Which share of Mn replaced by Fe gives MnCoP (Pnma) the wanted lattice parameter b

The question was at which share of Mn replaced by Fe the lattice parameter b of MnCoP (Pnma) reached 3.5047 Å, within 0.0020 Å. We answered it with SevenNet-l3i5 calculations in SevenNet. The available settings were 0, 25, 50, 75 and 100 %. No others could be used.

At 25 %, the first run gave 3.4913 Å. That was too low. One run did not show which way to go, so we tried 50 %. It gave 3.5059 Å. That met the tolerance. The search was over after two runs. By interpolation, exactly 3.5047 Å corresponded to about 47.9 %.